Which of 11 crystals that contain germanium has an elastic constant C11 of 51.27 GPa, within 3.00 GPa? We calculate the elastic constant C11 one candidate at a time with PET-MAD-S 1.6 in UPET.

The following table collects the mean nearest-neighbour distance of the candidates from earlier calculations.

| candidate | mean nearest-neighbour distance (Å) |
|---|---|
| VAlGe2 (R3m) | 2.486 |
| GeBi2Te2Se2 (R3m) | 2.897 |
| Ta4Ge3C (P-43m) | 2.227 |
| CuGePF (P4/mmm) | 2.196 |
| GeSnPb4 (P3m1) | 2.843 |
| HfGeO4 (I4_1/a) | 1.831 |
| Ge4Pb7C3 (R3m) | 2.497 |
| Ge5Pb3 (R3m) | 2.629 |
| Li2MgGe2Sn (R3m) | 2.670 |
| MgCu2GeSe4 (I-42m) | 2.429 |
| Li3Ge (Fm-3m) | 2.681 |

Earlier results for crystals that contain germanium show that those with a larger mean nearest-neighbour distance mostly have a lower elastic constant C11, and this guides the choice.

First we calculate Ta4Ge3C and obtain 116.21 GPa. The result is too high, so we move to a crystal with a larger mean nearest-neighbour distance: MgCu2GeSe4, with 2.429 Å. It gives 77.18 GPa. The linear estimate through the last two points is a mean nearest-neighbour distance of 2.563 Å. The nearest candidate still open is Ge5Pb3, with 2.629 Å. The result is 51.61 GPa. This crystal meets the criterion, and the search closes.